### Mean nearest-neighbour distance across crystals that contain palladium: locating a match

Goal: a mean nearest-neighbour distance of 2.6306 Å, with a tolerance of 0.0200 Å. Candidates: 15 crystals that contain palladium. Method: PBE in SIESTA 5.4.2, one crystal per run. Already at hand is the mean atomic mass of every candidate:

```
candidate     structure  mean atomic mass (u)
In4Pd              Ccce                 113.1
AgPd3              Cmmm                 106.8
Co2NiPdSi3Ge         Pm                  55.0
LiPd2As         Heusler                  73.7
NaPdPtSb           P3m1                 111.6
La2Pd2Pb         P4/mbm                 139.6
ZnPd             P4/mmm                  85.9
PdRu5SiGe2         Amm2                  87.2
Ni2PdPt            Pmm2                 104.7
PdIrSi2            Pmm2                  88.7
Fe4NiPd2Pt         C2/m                  86.2
Li2GaPd           F-43m                  47.5
SrPd2Sb2         P4/nmm                 108.8
LiZnPd2         Heusler                  71.3
Pd2SiGe            P4mm                  78.4
```

Among crystals that contain palladium, those with a higher mean atomic mass mostly have a larger mean nearest-neighbour distance, according to earlier results. The choice follows that. SrPd2Sb2 comes first, with a mean nearest-neighbour distance of 2.8655 Å. Above target, so Pd2SiGe is chosen for its lower mean atomic mass of 78.4 u. It yields 2.5498 Å. A straight line through the last two results puts the target at a mean atomic mass of about 86.2 u. Closest among those left is Fe4NiPd2Pt (86.2 u), which gives 2.6227 Å. With this result, the crystal sought is identified.